Using VASP at the PBEsol level, I search for the pressure that brings the minimum direct gap of Si3N4 (P6_3/m) to 4.44 eV, with a tolerance of 0.01 eV. I could only run calculations at 0, 4, 8 and 16 GPa, so the answer is restricted to these settings.

My first run, at 0 GPa, gives 4.38 eV. My first result, obtained at one limit of the settings, was below the target. With only one direction left to explore, I ran 8 GPa next and obtained 4.48 eV. The last two runs, joined by a straight line, put the target at roughly 4.8 GPa. At 4 GPa, the nearest available setting, I find 4.43 eV. The result agrees with 4.44 eV within the tolerance, which concluded the search. In total I made three runs.

Below, the runs appear in the order of their execution.

```
pressure (GPa),minimum direct gap (eV)
0,4.38
8,4.48
4,4.43
```